Goal: find, among 12 crystals of three elements, a crystal whose longitudinal speed of sound is 7.48 km/s within 0.20 km/s. Calculations use PET-MAD-S 1.6 in UPET, one candidate at a time.

Volumes per atom for each candidate, from earlier calculations:

```
candidate                   volume per atom (Å³)
CsHgCl3 (cubic perovskite)                30.237
MgGeN2 (P3m1)                             11.956
ZrHf4C5 (Immm)                            12.629
HfMoSi (P3m1)                             17.725
ZnSnTe2 (P4/mmm)                          27.904
CdAuSn2 (P-3m1)                           25.119
YHfC2 (R-3m)                              14.281
Al2SeS (Pmn2_1)                           24.673
Ta3WC2 (P3m1)                             13.438
NbMoO4 (Pmn2_1)                           11.386
NbAl6W (P4/mmm)                           15.249
MgZn4O5 (I-4m2)                           11.800
```

Among crystals of three elements, a larger volume per atom has mostly gone with a lower longitudinal speed of sound in earlier results, so the choice is made with that in mind.

1. The search starts with NbAl6W, whose longitudinal speed of sound comes out at 6.49 km/s.
2. Since this falls short, a candidate with a smaller volume per atom is chosen: NbMoO4 (11.386 Å³), which returns 7.48 km/s.

Close enough to 7.48 km/s. This crystal is the one, found after two runs.